At which share of Br replaced by Cl does the formation energy of CrBr3 (single layer) reach -0.9899 eV/atom, within 0.0200 eV/atom? To answer this I ran calculations with PBEsol in Quantum ESPRESSO. Only the settings 0, 33.3, 50, 83.3 and 100 % can be run, and no values in between.

The calculation at 0 %, the first of the series, gave -0.9397 eV/atom.

With the extreme setting of the first run giving too high a result, every remaining candidate lay on a single side of it. Of these, 33.3 % was tried next, and the calculation returned -1.0182 eV/atom.

No setting meets the requirement. The target of -0.9899 eV/atom lies between the results for 0 % and 33.3 %, which are neighbouring settings, but neither result is within the tolerance. The closer of the two is 33.3 %, with -1.0182 eV/atom. A straight line between the two results reaches -0.9899 eV/atom at about 21 %.